# Finding the pressure that gives GaBSbAs (R3m) a chosen volume per atom

In this search, the setting that changes is the pressure, and the goal is a volume per atom of 18.04 Å³ for GaBSbAs (R3m), within 0.10 Å³. All runs use PET-OMAD-S in UPET. The calculations can only be carried out at a fixed set of settings, namely 0, 2.5, 5 and 7.5 GPa.

The first run, at 0 GPa, gives 19.58 Å³. It is known that pressure lowers the volume per atom. Because the result obtained so far is too high, the next run uses 2.5 GPa, and it yields 18.88 Å³. A straight line through the last two runs reaches the target at about 5.5 GPa. The nearest available setting is 5 GPa, which gives 18.32 Å³. That was a move in the right direction, though it fell short. Going further, to 7.5 GPa, gives 17.82 Å³. The target of 18.04 Å³ falls in the gap between two neighbouring settings, 5 GPa and 7.5 GPa. Both results stay outside the tolerance, so no setting qualifies. The best available is 7.5 GPa, giving 17.82 Å³, while a straight-line estimate between the two points to about 6.4 GPa.